Au (fcc): finding the pressure that gives a chosen Debye temperature

I looked for the pressure at which Au (fcc) has a Debye temperature of 157.58 K, allowing 0.80 K either way, and used PBEsol in Quantum ESPRESSO 7.5 for every run. The available settings are 0, 1.5, 3, 4.5 and 6 GPa. No runs are possible between or beyond these values.

I began with a run at 0 GPa and got 149.06 K. Starting from the extreme setting gave a result below the target, so there was only one direction left to go. I moved to 1.5 GPa, and the result was 153.28 K. A linear estimate from the last two runs points to about 3.0 GPa. I used 3 GPa, the closest available setting, and it gave 157.30 K. Since this lies within the tolerance, no further runs were needed. The search took three runs in total.